Search for the biaxial strain in the (001) plane at which FeNiPdPt (Pmmm) reaches a given volume per atom

Task: find the biaxial strain in the (001) plane at which the volume per atom of FeNiPdPt (Pmmm) reaches 13.779 Å³, within 0.020 Å³. Each run calculates the volume per atom with PBE in VASP 6.6.1. The available settings are 0, +1, +2 and +3 %. Runs at other settings are not possible.

Starting at 0 %, the result is 13.651 Å³. The value is too low, and stretching a crystal usually gives it more volume. The next setting is therefore +1 %, with a result of 13.768 Å³. That is close enough to 13.779 Å³, and no further runs are made.